Among 9 crystals that contain copper, one with a minimum optical phonon frequency of 61.74 cm⁻¹, within 3.00 cm⁻¹, was searched for by calculating candidates one by one with HSE06 in the unnamed plane-wave code.

The volume per atom of each candidate, known from earlier calculations, is listed in the following table.

| candidate | structure | volume per atom (Å³) |
|---|---|---|
| AlCu2Mo | P4/mmm | 13.165 |
| V7Cu | I4/mmm | 12.904 |
| InCu2Au | P4/mmm | 15.667 |
| CuInS2 | I-42d | 21.547 |
| Al3NiCu2 | P4/mmm | 12.667 |
| SrZnCuGe2 | I-4m2 | 19.506 |
| CaCuP | P6_3/mmc | 18.577 |
| Al4Co2CuRu | I4/mmm | 12.117 |
| In2CuAgS4 | I-4 | 23.106 |

In earlier results for crystals that contain copper, those with a larger volume per atom were mostly found to have a lower minimum optical phonon frequency, and the candidates were selected accordingly. For V7Cu, the first candidate, the calculated minimum optical phonon frequency is 92.59 cm⁻¹. Next, InCu2Au was chosen for its larger volume per atom of 15.667 Å³, since the previous value was too high. It yields 59.18 cm⁻¹. No other candidates were needed, because this crystal meets the target of 61.74 cm⁻¹ within the tolerance.